At what biaxial strain in the (0001) plane does the volume per atom of Pt3Se5S (P3m1) reach 19.6 Å³, within 0.1 Å³? To be settled by PBE+D3(BJ) calculations in GPAW 26.7.0. Possible settings for the runs: -1.5, 0, +1.5 and +3 % only.

Run 1, at 0 %, gives 19.3 Å³.

As the value is too low and stretching a crystal usually gives it more volume, the search moves to +3 %. This gives 19.6 Å³.

This is close enough to 19.6 Å³, so the search ends here, after two runs.